Which of these 12 crystals that contain germanium comes to a transverse speed of sound of 2.83 km/s, within 0.09 km/s? Each is calculated in turn with MACE-MPA-0+D3(BJ) using MACE.

The table lists the volume per atom of every candidate, taken from earlier calculations.

```
candidate,volume per atom (Å³)
ZnCdGeO4 (Pmma),11.99
Mg2SiGeN4 (I-4),11.18
Mg2TiGeO6 (R3),10.11
GeSb2O5 (Cmc2_1),14.45
LaTaSiGeO8 (I-4m2),12.33
Ge2SnS5O (P1),22.83
Sr6GeSnO2 (Pmma),25.67
Ti2SiGeN4O2 (P1),14.69
HfSi2GeO8 (C2),15.98
HfGeSn2O8 (P2/m),11.71
TiMnIrGe (F-43m),13.44
ZrGeO4 (P2_1/c),11.24
```

Among crystals that contain germanium, a larger volume per atom has mostly gone with a lower transverse speed of sound in earlier results, and the search uses this.

1. We begin with Ge2SnS5O. Its transverse speed of sound comes out as 2.02 km/s.
2. The last value is too low. A smaller volume per atom points to HfSi2GeO8, at 15.98 Å³, which gives 2.27 km/s.
3. The result is below the target. We turn to LaTaSiGeO8, whose volume per atom is smaller at 12.33 Å³, and obtain 3.61 km/s.
4. The last two results, joined by a straight line, reach the target at a volume per atom of about 14.45 Å³. Next comes GeSb2O5, the closest left at 14.45 Å³, which gives 2.21 km/s.
5. A straight line through the last two results puts the target at a volume per atom of about 13.51 Å³. Of the remaining candidates, TiMnIrGe comes nearest, with 13.44 Å³, and it gives 2.77 km/s.

This crystal is therefore the one sought, and the search ends after five runs.